This search looks for a crystal among 15 films that contain strontium whose minimum direct gap comes to 1.87 eV, to within 0.10 eV. Each is calculated in turn with HSE06 in the unnamed code. For each candidate, mean nearest-neighbour distance is already known from earlier calculations:

```
candidate          crystal structure    film  mean nearest-neighbour distance (Å)
Sr2ZnAsP(110)                 Cmc2_1  16.3 Å                                 2.66
SrZnO2(010)                     Pnma   8.3 Å                                 2.02
SrMg2As2(11-20)                P-3m1   8.8 Å                                 2.72
SrCa4O5(010)                    C2/m   6.8 Å                                 2.24
SrTa2O6(11-20)                 P-31m  10.6 Å                                 1.97
Sr2ZnBiP(010)                 P2_1/m   6.7 Å                                 2.67
SrAlGaSe4(100)                P4/nbm   3.8 Å                                 2.52
SrAlGaS4(100)                 P4/nbm  11.0 Å                                 2.38
Sr2TiO4(100)                  I4/mmm   7.7 Å                                 2.07
Sr5TeSe4(100)                   I4/m  19.9 Å                                 3.08
Sr2ZnCu2S2O2(100)             I4/mmm   4.0 Å                                 2.21
Sr2ScBiO6(11-20)                 R-3   8.7 Å                                 2.10
Sr3Al2O6(101)                 I4/mmm  11.0 Å                                 2.02
Sr2NF(001)                     Fd-3m  13.2 Å                                 2.56
Sr2SnO4(110)                    Cmce  10.4 Å                                 2.13
```

For films that contain strontium, a larger mean nearest-neighbour distance has mostly gone with a smaller minimum direct gap in earlier results. That trend steers the selection. Run 1, SrAlGaSe4(100): 3.44 eV. This is too high, so a crystal with a larger mean nearest-neighbour distance comes next: SrMg2As2(11-20), whose mean nearest-neighbour distance is 2.72 Å. It gives 1.88 eV. Match found after two runs: this is the crystal that was sought.